### Screening crystals that contain germanium for a target formation energy

Among 14 crystals that contain germanium, one with a formation energy of -0.822 eV/atom, within 0.050 eV/atom, is sought. Candidates are calculated one at a time with optB88-vdW in CP2K 2026.2.

The table lists the mean nearest-neighbour distance of each candidate, as obtained in earlier calculations.

| candidate | mean nearest-neighbour distance (Å) |
|---|---|
| ZnGeN2 (R3m) | 1.898 |
| W2Mo2Si5Ge3 (Pm) | 2.615 |
| GeSnSb4Te4Se4 (Cm) | 2.900 |
| TaGeSnC (Pmm2) | 2.261 |
| TiPtGe (half-Heusler) | 2.600 |
| TiVSi2Ge2 (C2) | 2.571 |
| Si6GeSnC6 (R3m) | 1.937 |
| GeSn5N8 (Pm) | 2.004 |
| TiSiGe (Fdd2) | 2.604 |
| Si4GeC5 (R3m) | 1.904 |
| CdGe2I6 (P-3m1) | 3.071 |
| Ge7Sn3 (Cm) | 2.577 |
| Ti8Si5Ge3 (C2/m) | 2.623 |
| SiGeSnN4 (Cm) | 1.926 |

The choice is guided by earlier results for crystals that contain germanium: where the mean nearest-neighbour distance is larger, the formation energy is mostly lower. ZnGeN2 comes first and gives -0.106 eV/atom. Since the value is too high, the search moves to a larger mean nearest-neighbour distance: TiVSi2Ge2 (2.571 Å), giving -0.191 eV/atom. To bring the value down, CdGe2I6 with a larger mean nearest-neighbour distance (3.071 Å) is calculated next: -0.818 eV/atom. The value falls inside the tolerance, so the search stops with this crystal.